Picking a crystal by its formation energy from crystals that contain molybdenum

The question is which of 11 crystals that contain molybdenum has a formation energy of -0.83 eV/atom, to within 0.05 eV/atom. To answer it, we calculate the formation energy candidate by candidate, using PBE in CP2K. The mean atomic mass is already known for every candidate. Here it is:

```
candidate	mean atomic mass (u)
TiMoSi2 (R-3m)	50.0
Al5Mo (R-3c)	38.5
TaAgIrMo (Pmm2)	144.2
Hf2MoN3 (P-3m1)	82.5
ZrMoCN (P4/mmm)	53.3
HfTiMo2Si4 (Pm)	66.3
TaMo6 (Fmmm)	108.1
Ta3Mo3N4 (P4mm)	88.7
AuIrMo6 (Pm-3)	120.6
Ti3MoN2 (Pc)	44.6
Re3MoSb2S4 (Pm)	102.6
```

We can use a trend seen in earlier results for crystals that contain molybdenum. Those with a higher mean atomic mass mostly have a higher formation energy, which tells us where to look.

First we calculate TaAgIrMo and get a formation energy of 0.07 eV/atom. Since the result is too high, the next candidate should have a lower mean atomic mass. We take Hf2MoN3 (82.5 u) and get -1.32 eV/atom. A straight line through the last two results puts the target at a mean atomic mass of about 104.3 u. Of the crystals left, Re3MoSb2S4 comes nearest, with 102.6 u, and it gives -0.23 eV/atom. If we draw a straight line through the last two results, the target falls at a mean atomic mass of about 91.5 u. The closest remaining candidate is Ta3Mo3N4 (88.7 u), which gives -0.82 eV/atom. This is the one we were after, with the target of -0.83 eV/atom met, and the search ends after four runs.